The aim is to find, among 9 crystals of space group Pm-3m, one with a Debye temperature of 203.67 K within 20.00 K. Candidates are calculated one after the other with PET-OMAD-S in UPET 0.3.1.

The volume per atom of each candidate, known from earlier calculations, is listed below.

| candidate | volume per atom (Å³) |
|---|---|
| HfNb3C4 | 11.291 |
| SrSn3Te4 | 32.497 |
| Sr3SnTe4 | 34.806 |
| ScZr3N4 | 11.597 |
| Ti3CdC | 14.681 |
| HfV3C4 | 9.698 |
| HfTa3C4 | 11.201 |
| Si4GeSn3 | 20.688 |
| Ca4SeO3 | 17.080 |

Since earlier results for crystals of space group Pm-3m mostly pair a larger volume per atom with a lower Debye temperature, the candidates are chosen accordingly. The search begins with HfTa3C4. Its Debye temperature is 497.58 K. The value is too high, so we turn to Si4GeSn3, whose volume per atom is larger at 20.688 Å³. Its result is 281.76 K. Above the target, the search moves to a larger volume per atom and takes SrSn3Te4 (32.497 Å³). This gives 194.52 K. This crystal meets the target of 203.67 K within the tolerance, and the search stops.